Selection from crystals of three elements by volume per atom

Which of 14 crystals of three elements has a volume per atom of 18.80 Å³, within 0.50 Å³, is examined here with PBE in VASP 6.6.1, the volume per atom being calculated for one candidate at a time. For all candidates the mean atomic mass is available beforehand, as given below.

```json
[
  {"candidate": "Cu2BrCl (Cm)", "mean atomic mass (u)": 61},
  {"candidate": "La5Al2Fe3 (I2_13)", "mean atomic mass (u)": 92},
  {"candidate": "Zr6Ga16Fe7 (I4/mmm)", "mean atomic mass (u)": 71},
  {"candidate": "LaNbO4 (P2/c)", "mean atomic mass (u)": 49},
  {"candidate": "HfTi3S8 (Cmmm)", "mean atomic mass (u)": 48},
  {"candidate": "YAl3Fe2 (P6/mmm)", "mean atomic mass (u)": 47},
  {"candidate": "Ba3CdF8 (Pm-3m)", "mean atomic mass (u)": 56},
  {"candidate": "Y2Ni2Pd (P4/mbm)", "mean atomic mass (u)": 80},
  {"candidate": "Na2MnO3 (C2/m)", "mean atomic mass (u)": 25},
  {"candidate": "CrAuSe2 (P-3m1)", "mean atomic mass (u)": 102},
  {"candidate": "Hf3Ni7C2 (P6_3/mmc)", "mean atomic mass (u)": 81},
  {"candidate": "Mn15Fe8B6 (Fm-3m)", "mean atomic mass (u)": 46},
  {"candidate": "CsNaI2 (P-3m1)", "mean atomic mass (u)": 102},
  {"candidate": "SnPbO3 (R3c)", "mean atomic mass (u)": 75}
]
```

Earlier results for crystals of three elements show that those with a higher mean atomic mass mostly have a larger volume per atom. This trend was used to guide the choice of candidates. The first crystal examined is Zr6Ga16Fe7, and its volume per atom is 15.65 Å³. The result lies below the target. Accordingly, Y2Ni2Pd, whose mean atomic mass of 80 u is higher, is calculated next and gives 18.63 Å³. The target of 18.80 Å³ is reached within the tolerance, and the search was completed after two runs with this crystal.